Screening crystals that contain magnesium for a crystal with a given band gap

The aim is to find which of 10 crystals that contain magnesium has a band gap of 3.46 eV within 0.10 eV. Calculations with PBEsol in SIESTA treat the candidates one after the other. Before computing these values, we optimize the structures with PBE.

The candidates and their known mean atomic mass are as follows.

```
candidate    structure  mean atomic mass (u)
Mg4CdO5           R-3m                  29.0
MgSnBi2O6           Cm                  65.7
MgZnO2             R3m                  30.4
Mg2ZnGeO4         Amm2                  31.3
MgBe2Pb2S5        C2/m                  61.7
Mg4ZnO5           Immm                  24.3
Ba4MgZr5O15       Cmmm                  50.8
Mg3ZnSi2O8        R-3m                  23.0
Mg6BiSbAs2        Ama2                  62.6
MgCdSn2O6           R3                  47.0
```

The choice of candidates follows a trend seen in earlier results for crystals that contain magnesium. In these, a higher mean atomic mass usually comes with a smaller band gap.

1. Our first calculation, for MgBe2Pb2S5, gives 0.36 eV.
2. The value falls short of the target. We therefore choose Mg3ZnSi2O8, whose mean atomic mass is lower at 23.0 u, and obtain 3.45 eV.

The value matches the target of 3.46 eV within the tolerance, so this crystal ends the search after two runs.